# Finding the share of Al replaced by In that gives AlFeCo2 (Heusler) the wanted Poisson's ratio

In this exercise, the share of Al replaced by In is varied until the Poisson's ratio of AlFeCo2 (Heusler) lies within 0.0010 of 0.3267. The Poisson's ratio is calculated with MACE-MPA-0 in MACE. Keep in mind that calculations are possible at 0, 33.3, 66.7 and 100 % only.

The search begins at 66.7 %, which gives 0.3181. The value is too low. One run alone does not tell the direction, so we try 33.3 % next and get 0.3088. From a linear estimate based on the last two runs, the target lies near 98 %. The closest setting we can use is 100 %, giving 0.3264. With this, the result is within the tolerance and we stop after three runs.

To summarise, the next table shows all of these runs in the order they were performed.

| share replaced (%) | Poisson's ratio |
|---|---|
| 66.7 | 0.3181 |
| 33.3 | 0.3088 |
| 100 | 0.3264 |